At which biaxial strain in the (11-20) plane does GaP (wurtzite) attain a mean nearest-neighbour distance of 2.41 Å, within 0.01 Å? PBE+D3(BJ) calculations in GPAW address this. The accessible settings are limited to 0, +1.5, +3 and +4.5 %.

Initially, at 0 %, the value is 2.37 Å. The value so far is too low. Since stretching a crystal usually moves its atoms apart, the next run uses +1.5 % and gives 2.38 Å. Moving further in the same direction, we run at +3 % and obtain 2.39 Å. Further along, at +4.5 %, the result is 2.41 Å. The result agrees with the target of 2.41 Å within the tolerance, and the search is complete.

For reference, each run is given below in chronological order.

| strain (%) | mean nearest-neighbour distance (Å) |
|---|---|
| 0 | 2.37 |
| 1.5 | 2.38 |
| 3 | 2.39 |
| 4.5 | 2.41 |